Adjusting pressure to reach a chosen lattice parameter c in SrHfO3 (R3m)

Aim of this series: the pressure giving SrHfO3 (R3m) a lattice parameter c of 7.06 Å within 0.01 Å, found from runs with PBEsol in Quantum ESPRESSO. Only the settings 0, 5, 10 and 20 GPa were available for runs.

The series began at 0 GPa, with a result of 7.14 Å. So far the result was too high. It is known that pressure usually shortens the lattice parameters. On that basis 5 GPa was chosen next. It gave 7.06 Å. This result was close enough to the target of 7.06 Å, within the tolerance, and the search was finished.